Among 9 crystals that contain niobium, the search is for one with an effective electron mass of 0.90 mₑ within 0.08 mₑ, using PBEsol calculations in VASP, one candidate at a time. Listed below is the band gap of every candidate, as obtained in earlier calculations.

```
candidate,band gap (eV)
BaScNbSnO6 (R3m),2.11
MgNb2O6 (P2_1/c),3.16
K3TaNbSbO9 (Amm2),2.31
Na3NbS4 (P-43m),2.86
TaNbAg2O6 (R-3),1.37
LaNbSn2O6 (Fm-3m),1.19
NbCrO4 (Cmcm),0.68
CsNb2SbO7 (P4/mmm),1.47
NbBiO4 (I4_1/amd),2.71
```

Earlier results for crystals that contain niobium show that those with a larger band gap mostly have a larger effective electron mass, and this guides the choice.

1. Starting with K3TaNbSbO9, the calculation gives 0.46 mₑ.
2. Too low. Next comes Na3NbS4, whose band gap is larger, at 2.86 eV, and its result is 2.37 mₑ.
3. Drawing a straight line through the two latest results gives a band gap of about 2.44 eV. Among the remaining crystals, NbBiO4 (2.71 eV) is nearest, with a result of 0.48 mₑ.

Here the screening comes to an end with no hit. The rule behind the search, together with the results so far, calls for a band gap between 2.71 eV and 2.86 eV, and the list of untried candidates holds none in that range. With 0.48 mₑ, the value for NbBiO4 was the closest.